# Screening crystals of space group P2/m that contain oxygen for a prescribed band gap

A crystal with a band gap of 5.00 eV within 0.10 eV is sought among 14 crystals of space group P2/m that contain oxygen. The calculations, performed one candidate at a time, employ HSE06@PBE in GPAW 26.7.0. The crystal structures were relaxed beforehand with PBE. The following table gives the known mean atomic mass for all candidates.

| candidate | mean atomic mass (u) |
|---|---|
| BaSrZrHfO6 | 59.1 |
| HfZn4SnO8 | 49.1 |
| Si3GeO8 | 23.7 |
| HfCd4SnO8 | 62.5 |
| SrLi8CdB4O12 | 18.9 |
| Mg4SiSnO8 | 26.6 |
| SrLi8MgB4O12 | 15.5 |
| HfSi3O8 | 32.6 |
| HfSn3O8 | 55.2 |
| BaSrSb4O12 | 50.2 |
| ZrSi2GeO8 | 29.0 |
| Mg2ZnGeO4 | 31.3 |
| MgZnSi2O6 | 24.2 |
| SrCaLi8B4O12 | 16.1 |

As earlier results for crystals of space group P2/m that contain oxygen show, candidates whose mean atomic mass is higher usually have a band gap that is smaller. The search is steered by this trend.

For the first candidate, Si3GeO8, the calculation yields 5.50 eV.

The result being too high, the search proceeds to ZrSi2GeO8, whose mean atomic mass of 29.0 u is higher. It returns 3.44 eV.

A linear estimate from the two most recent results suggests a mean atomic mass of approximately 25.0 u. The nearest remaining candidate is MgZnSi2O6, with 24.2 u, which yields 4.94 eV.

Accordingly, this is the crystal in question, and the search ends here.